Determination of the biaxial strain in the (0001) plane at which BaAlGeH (P3m1) attains a specified volume per atom

Calculations with r2SCAN, carried out in VASP, were used to determine the biaxial strain in the (0001) plane at which the volume per atom of BaAlGeH (P3m1) equals 21.8 Å³ within 0.1 Å³. The search is restricted to the computed settings, namely -2, -1, 0, +1 and +2 %.

The first run, at 0 %, gives 21.5 Å³. As stretching a crystal usually gives it more volume, and the value obtained so far was too low, the search continued with +1 %. The result was 21.8 Å³. This is within the tolerance, and the search ends here.